I looked for the biaxial strain in the (0001) plane that brings the mean nearest-neighbour distance of WP (WC type) to 2.442 Å, within 0.002 Å, using WC in Quantum ESPRESSO. Runs are limited to -3, -1.5, 0, +1.5 and +3 %, and no other settings are available.

At 0 %, the first calculation comes out at 2.453 Å. The current value is too high, and stretching a crystal usually moves its atoms apart. That makes -3 % the sensible next step. It gave 2.434 Å.

A straight-line fit to the last two runs points to about -1.7 %. The nearest setting is -1.5 %, with a result of 2.443 Å. That sits within the tolerance of the target, so no further runs are needed. Total: three runs.